### Screening crystals that contain germanium for a given minimum direct gap

Using the unnamed code with HSE06, the minimum direct gap is calculated for candidates from 11 crystals that contain germanium, one at a time, until one reaches 0.738 eV within 0.100 eV. Note on method: the structures were relaxed with PBE ahead of, and independently of, the calculations reported here.

The candidates, with their previously known mean atomic masses, are these:

```
candidate	mean atomic mass (u)
ZrSiGe2O8 (Pmmm)	32.7
Ge4Te2SeS (P2/m)	82.1
Hf3GeO8 (C2)	61.3
Ge3Sn3N8 (Cc)	49.0
Zn4CdGeO6 (Cm)	45.2
Si4GeC5 (R3m)	24.5
SiGe (Amm2)	50.4
GeSn3O8 (P2/m)	46.4
VGe2SbO6 (Amm2)	41.4
RbGeIBr2 (P4/mmm)	89.0
Zr2HfGeO8 (Pmm2)	46.8
```

Previous results show a tendency, within crystals that contain germanium, for a higher mean atomic mass to go with a smaller minimum direct gap. This informs the order in which candidates are examined.

A first calculation, for Hf3GeO8, returns 5.977 eV.

Since the result is above the target, RbGeIBr2 is chosen next for its higher mean atomic mass of 89.0 u. Its result is 0.791 eV.

This is the crystal that was sought, and the search ends here.